**Setting the volume per atom of Cu3Pt (Cu3Au type) by adjusting the pressure**

Question: at which pressure does the volume per atom of Cu3Pt (Cu3Au type) reach 12.437 Å³, within 0.010 Å³? Calculations with PBEsol in GPAW answer it. The only available settings are 0, 1.5, 3 and 4.5 GPa.

Starting at 1.5 GPa gives 12.343 Å³. The value so far is too low. Since pressure lowers the volume per atom, the next run uses 0 GPa, which gives 12.437 Å³. This is within tolerance of the target, so the search ends.